Finding the biaxial strain in the (111) plane that gives CdSe (zinc blende) a target maximum zone-centre phonon frequency without LO shift

Calculations with Stillinger-Weber in LAMMPS are used to find out at which biaxial strain in the (111) plane the maximum zone-centre phonon frequency without LO shift of CdSe (zinc blende) equals 259.8 cm⁻¹, to within 0.5 cm⁻¹. No run can be made at settings other than -1.5, -0.75, 0, +0.75 and +1.5 %.

A first run is made at +0.75 %. It gives 257.4 cm⁻¹. The value so far is too low, but one run gives no direction. A second run at +1.5 % gives 254.9 cm⁻¹. A straight line through the last two runs reaches the target at about +0.03 %. The nearest available setting is 0 %, which gives 259.7 cm⁻¹. This result is within the tolerance, so the search ends here.

Here is the complete set of runs from this workflow, arranged by the order of execution.

```
strain (%)  max. phonon at Γ, no LO shift (cm⁻¹)
0.75                                       257.4
1.5                                        254.9
0                                          259.7
```